The question here is which share of Al replaced by In brings the density of AlN (wurtzite) to 3.240 g/cm³ within 0.200 g/cm³. It is answered with PET-OMat-S calculations in UPET 0.3.1. The choice is limited to 0, 25, 50, 75 and 100 %, because runs were possible only at these settings.

Starting at 25 % gives a value of 4.424 g/cm³.

This is too high, and one run does not show which way to go, so a second run is made at 0 %. It gives 3.201 g/cm³.

This result, 3.201 g/cm³ at 0 %, lies close enough to 3.240 g/cm³, and the search stops here.

An interpolation between the runs gives about 0.8 % as the setting for exactly 3.240 g/cm³.